The task is to find which of 12 films that contain barium has an ionisation energy of 4.7 eV, within 0.1 eV. We calculate the ionisation energy one candidate at a time with PBEsol in VASP.

For each candidate, the band gap is known from earlier calculations and appears in the following table.

| candidate | crystal structure | film | band gap (eV) |
|---|---|---|---|
| BaO(110) | rock salt | 7.8 Å | 1.73 |
| BaCuO2(001) | Cmcm | 8.0 Å | 0.61 |
| BaTa2O6(100) | Pbam | 9.1 Å | 2.74 |
| BaCeO3(001) | Pnma | 9.3 Å | 1.97 |
| BaCO3(100) | C2/m | 13.5 Å | 3.91 |
| BaSrCu2O3(100) | – | 13 Å, Sr at the surface | 1.54 |
| CsBaI3(010) | Pnma | 10.5 Å | 3.63 |
| Ba2BrCl3(001) | – | 9 Å, Br at the surface | 5.08 |
| Ba2ZrS4(100) | I4/mmm | 4.9 Å | 1.74 |
| Ba2Ag2BiP(11-20) | P-6m2 | 4.7 Å | 0.63 |
| BaZnAsF(100) | P4/nmm | 4.2 Å | 1.05 |
| BaIF(100) | P4/nmm | 13.8 Å | 3.76 |

Within films that contain barium, a larger band gap mostly means a higher ionisation energy, as earlier results show. This trend steers the selection. We start with BaCO3(100), which gives 5.3 eV. Too high. The next choice is BaTa2O6(100), with a smaller band gap of 2.74 eV, and it returns 5.9 eV. Against expectation, BaTa2O6(100) shifts the result away from the target. We conclude that band gap alone does not control it and continue. To bring the value down, we pick a crystal with a smaller band gap, BaZnAsF(100) at 1.05 eV. It gives 3.9 eV. From the last two results, a linear estimate gives a band gap of about 1.73 eV. The closest candidate left is BaO(110) (1.73 eV), which gives 2.8 eV. The value for BaO(110) goes the wrong way despite its band gap. The rule of thumb has limits, and the search carries on. To raise the value, we pick a crystal with a larger band gap, BaCeO3(001) at 1.97 eV. It gives 5.1 eV. That is too high, so the next candidate has a smaller band gap: Ba2ZrS4(100), at 1.74 eV. It gives 4.8 eV. This crystal fits the target of 4.7 eV, and the search stops here.